Which pressure gives AlAu2 (I4/mmm) a volume per atom of 16.47 Å³? We accept any result within 0.08 Å³. To find out, we run SevenNet-0 calculations in SevenNet. Keep in mind that only a few settings are available. They are 0, 4, 8, 12 and 16 GPa.

First we try 12 GPa. We obtain 15.72 Å³.

The current value is too low. Here the physics helps, since pressure lowers the volume per atom. The next setting is therefore 4 GPa. It gives 16.46 Å³.

With 16.46 Å³ at 4 GPa, we are within the tolerance. So 4 GPa is our result. The search needed two runs.